In this exercise, we look for the strain along [0001] under uniaxial stress at which In7As2P5 (R3m) has a transverse strain of 0.67 %, to within 0.06 %. The calculations use MACE-MPA-0 in MACE. The available runs cover -2.4, -1.2, +1.2 and +2.4 %, and no other settings.

Starting at −1.2 %, we obtain 0.32 %.

So far the value is too low. Since a crystal that is stretched in one direction usually shrinks across it, the next run uses −2.4 %, which gives 0.65 %. The target is reached at −2.4 %, with 0.65 %. In total, two runs were made.